At which pressure does the lattice parameter b of Hf3TiO8 (P2/m) reach 3.153 Å, within 0.001 Å? We answer this with PET-MAD-S 1.6 calculations in UPET. Runs can be performed at 0, 1.5, 3 and 6 GPa, but not at any intermediate setting.

At 1.5 GPa, the first result is 3.166 Å. The result so far is too high. Since pressure usually shortens the lattice parameters, we move to 6 GPa, which gives 3.153 Å. That result meets the target of 3.153 Å within the tolerance, and we stop after two runs.